Tuning the volume per atom of BaPd2As2 (I4/mmm) by biaxial strain in the (001) plane

Runs with PET-MAD-S 1.6 in UPET search for the biaxial strain in the (001) plane that brings the volume per atom of BaPd2As2 (I4/mmm) to 21.46 Å³, within 0.03 Å³. The available settings are 0, +1.2, +2.4 and +3.6 %, and nothing in between can be run.

Run one: 0 %, giving 21.26 Å³.

So far the result is too low, and stretching a crystal usually gives it more volume. That points to +1.2 %, which gives 21.47 Å³. Here the search ends, since the result is within the tolerance.